The biaxial strain in the (001) plane at which NiGe (Pnma) attains a given strain normal to the plane

The biaxial strain in the (001) plane is sought at which NiGe (Pnma) has a strain normal to the plane of 2.5 %, within 0.2 %, using calculations with MACE-MPA-0 in MACE. No settings other than -2, -1, +1 and +2 % were accessible to the calculations.

The first run, at -1 %, gives 1.3 %.

The value so far is too low. Since a crystal that is stretched in a plane usually gets thinner across it, the next setting is -2 %, which gives 2.6 %.

The result meets the target of 2.5 % within the tolerance, so the search stops here.